# Finding the share of K replaced by Li that gives K (bcc) a target mean nearest-neighbour distance

We look for the share of K replaced by Li at which K (bcc) has a mean nearest-neighbour distance of 4.1661 Å, within 0.0600 Å, using PBEsol calculations in GPAW. Calculations are available only at the following settings: 25, 50, 75 and 100 %.

Starting at 75 %, the run gives 3.4630 Å.

The result falls short of the target. A second run at 100 %, needed to find the direction, yields 2.9832 Å.

The linear estimate from the last two runs is about 38 %. We take 50 %, the nearest setting available, and obtain 3.8589 Å.

Drawing a straight line through the last two results puts the target near 32 %. At the nearest setting, 25 %, the result is 4.1509 Å.

The result is close enough to the target of 4.1661 Å, and the search stops here.